Which thickness of a film with (001) faces gives MoSiGe (Cmcm) a density of states near the Fermi level of 0.581 states/eV per atom? A deviation of up to 0.004 states/eV per atom is accepted. The density of states near the Fermi level is calculated with PBE in GPAW. The available settings are 4.6, 7, 9.3 and 11.6 Å. No others can be computed.

A first calculation at 11.6 Å gives 0.572 states/eV per atom.

The value from the first run is too low. That run used an extreme setting, so every remaining setting lies on one side. We try 9.3 Å next and get 0.582 states/eV per atom.

That is within the tolerance, so no further run is needed. Total: two runs.